We seek the pressure at which the volume per atom of Li2Br3 (R-3c) equals 18.19 Å³ to within 0.20 Å³. The calculations use PBEsol as implemented in GPAW. Runs are limited to 0, 2, 4, 6 and 8 GPa, and no intermediate settings are available.

The first run, at 0 GPa, gives 22.46 Å³.

So far the value is too high. It is known that pressure lowers the volume per atom. The search therefore moves to 2 GPa, which gives 20.94 Å³.

A linear estimate from the last two results places the target near 5.6 GPa. We therefore run at 6 GPa, the closest available setting, and obtain 18.97 Å³.

The last two results define a straight line that meets the target at about 7.6 GPa. At 8 GPa, the nearest setting available, the value is 18.26 Å³.

The result is within the tolerance of the target value, so no further runs are needed.